Task: among 14 crystals that contain sulfur, find one with a volume per atom of 17.54 Å³ ± 0.50 Å³. Candidates are calculated one by one with SevenNet-0 in SevenNet 0.13.0.

Already available for all candidates is the mean atomic mass:

```
candidate  structure  mean atomic mass (u)
ZnHg2S3         P3m1                 93.79
Cd5Te4S          R3m                110.45
Cd4Se3S           Pm                 89.83
TiSO5           Pnma                 22.85
GaMo4S8        F-43m                 54.62
Cd3HgS4         P3m1                 83.26
Zn3Se2S         P3m1                 64.36
CuCSN         P6_3mc                 30.41
Rh3Pb2S2        R-3m                112.46
La2TeSO        I-4m2                 90.70
Zn4PbS5          R3m                 62.90
SnPb6S7          R-3                113.31
LiBiS2          R-3m                 70.01
ZnS             P3m1                 48.72
```

Earlier results for crystals that contain sulfur show that those with a higher mean atomic mass mostly have a larger volume per atom. This trend, which holds for crystals that contain sulfur, was used to guide the choice. The search begins with Zn4PbS5, which gives 22.44 Å³. This is too high, so a crystal with a lower mean atomic mass is taken next: CuCSN, with 30.41 u. It gives 17.49 Å³. This matches the target within the tolerance, and the search ends with this crystal.